# Search over biaxial strain in the (0001) plane for a set density in Nb2WMoS8 (P3m1)

PBE+D3(BJ) calculations in GPAW are used to find the biaxial strain in the (0001) plane that gives Nb2WMoS8 (P3m1) a density of 5.334 g/cm³. A result within 0.020 g/cm³ counts as a match. Runs are available only at 0, +1, +2 and +3 %.

The first calculation is done at +3 %. It gives 5.293 g/cm³. The value so far is too low. It is known that stretching a crystal usually lowers its density. The next setting is therefore +1 %. It gives 5.473 g/cm³. One result at +1 % and one at +3 % lie on either side of the target. The next run is at +2 %, in between. It gives 5.383 g/cm³. The search ends without a match. The target of 5.334 g/cm³ falls between the results for the neighbouring settings +2 % and +3 %. Neither result is within the tolerance. The best is +3 %, with 5.293 g/cm³. A straight line between them would reach the target at about +2.5 %.